This section asks one question. What biaxial strain in the (001) plane gives Na3BiO4 (Cmmm) a maximum zone-centre phonon frequency without LO shift of 562 cm⁻¹, within 1 cm⁻¹? Runs with PBEsol in VASP settle it. The calculations can be done at -2.4, -1.6, -0.8 and 0 % only.

The search begins at -0.8 %, with a result of 558 cm⁻¹. This is too low. One run does not show which way to go. So a second run is made at -2.4 %. It gives 567 cm⁻¹.

The last two runs suggest, on a straight line, about -1.51 %. So the next run is at -1.6 %, the nearest setting. It gives 563 cm⁻¹. This matches the target within the tolerance, so the search ends after three runs.

The table shows the full set of runs in their original order.

```
strain (%)  max. phonon at Γ, no LO shift (cm⁻¹)
-0.8                                         558
-2.4                                         567
-1.6                                         563
```